We search for the pressure at which the lattice parameter c of HgPbTeSe (R3m) reaches 20.867 Å within 0.020 Å, computing each run with r2SCAN in the unnamed plane-wave code. The setup permits runs at 0, 0.5, 1 and 1.5 GPa. No intermediate or further settings enter the calculation.

Starting at 0.5 GPa, we find 20.914 Å. So far the value is too high. We know that pressure usually shortens the lattice parameters. The next run therefore uses 1.5 GPa and returns 20.744 Å.

A straight line through the two latest runs points to about 0.78 GPa. The closest available setting, 1 GPa, returns 20.815 Å. Between the adjacent settings 0.5 GPa and 1 GPa the result passes the target of 20.867 Å, but neither value is close enough. The best available is 0.5 GPa, which gives 20.914 Å. A linear estimate puts the target at about 0.74 GPa.